Strain along [100] under uniaxial stress as a means of setting the mean nearest-neighbour distance of YScIn2N4 (Pmm2)

At which strain along [100] under uniaxial stress does the mean nearest-neighbour distance of YScIn2N4 (Pmm2) come to 2.3283 Å, within 0.0010 Å? This question is addressed by PET-OMat-S calculations performed with UPET 0.3.1. Runs are available exclusively at -0.8, 0, +0.8 and +1.6 %, and no intermediate settings were examined.

The search begins at 0 %, where the value is 2.3199 Å.

The result to date is too low. It is established that stretching a crystal usually moves its atoms apart, so the search continues with +0.8 %, for which a value of 2.3278 Å is obtained.

This value meets the target within the tolerance, and no further calculations are required.